### Finding the thickness of a film with (11-20) faces that gives GaHgSbTe (R3m) the wanted mean nearest-neighbour distance

Question: at which thickness of a film with (11-20) faces does GaHgSbTe (R3m) reach a mean nearest-neighbour distance of 2.6582 Å, to within 0.0007 Å? The answer comes from PBEsol calculations run in the unnamed code. We only have calculations at 4.4, 6.6, 8.9 and 11.1 Å, so those are the settings to choose from.

Starting at 6.6 Å, we get 2.6561 Å. Too low so far. To see which way the value moves, we add a run at 11.1 Å, which gives 2.6598 Å. The runs at 6.6 Å and 11.1 Å fall on either side of the target, so we pick 8.9 Å between them. The result is 2.6581 Å. This is close enough to the target of 2.6582 Å, and the search ends after three runs.

Below is every run from this entry, sorted by when it was made.

| thickness (Å) | mean nearest-neighbour distance (Å) |
|---|---|
| 6.6 | 2.6561 |
| 11.1 | 2.6598 |
| 8.9 | 2.6581 |